This section shows how the biaxial strain in the (11-20) plane needed for a volume per atom of 12.8 Å³ in CuScO2 (R-3m) can be found by calculation. We accept a deviation of 0.1 Å³ and use PBEsol in SIESTA. The available settings are limited to 0, +1.5, +3 and +4.5 %, and the answer must be sought among these.

The first run, at 0 %, gives 12.6 Å³. Our result is too low, and we use what is known to decide the next step. As stretching a crystal usually gives it more volume, the appropriate setting is +3 %. With it we obtain 13.1 Å³.

If we draw a straight line through the last two runs, it meets the target at roughly +1.2 %. We therefore take the nearest available setting, +1.5 %, and obtain 12.8 Å³. The value agrees with the target of 12.8 Å³ within the tolerance, which concludes the search after three runs.